For Al2O3 (R-3c), find the strain along [0001] under uniaxial stress that gives a band gap of 5.621 eV, to within 0.010 eV. You compute each setting with PBE in GPAW. For this task, you pick your runs from 0, +0.8, +1.6 and +2.4 % and from nothing else.

At 0 %, the first calculation yields 5.757 eV.

The first value is too high, and the setting behind it already lies at the edge of the range. The remaining candidates all lie on one side, and +1.6 % comes next. It yields 5.618 eV.

With this result the search is complete.

An interpolation between the runs puts exactly 5.621 eV at about +1.565 %.